**Finding the share of As replaced by P at which AlAs (wurtzite) has a given density**

The task is to find the share of As replaced by P at which AlAs (wurtzite) has a density of 3.520 g/cm³. A deviation of 0.060 g/cm³ is allowed. Each run is a calculation with PBEsol, done in VASP 6.6.1. The runs can be done at 0, 25, 50, 75 and 100 %. No other settings are possible.

We start at 75 %. The result is 2.719 g/cm³.

The value falls short of the target. A second point is needed to see the trend. At 100 % we get 2.351 g/cm³.

A straight line through the last two runs reaches the target at about 21 %. The nearest setting available is 25 %. It gives 3.389 g/cm³.

The last step went the right way, but not far enough. So the next run is at 0 %, further on. It gives 3.692 g/cm³.

The settings 0 % and 25 % are neighbours. The target 3.520 g/cm³ lies between their results, but neither result is within the tolerance. The closest is 25 %, with 3.389 g/cm³. A straight line between the two results reaches the target at about 14 %.

For reference, the runs are listed below in the order in which they were made.

\begin{tabular}{lr}
\hline
share replaced (\%) & density (g/cm³) \\
\hline
75 & 2.719 \\
100 & 2.351 \\
25 & 3.389 \\
0 & 3.692 \\
\hline
\end{tabular}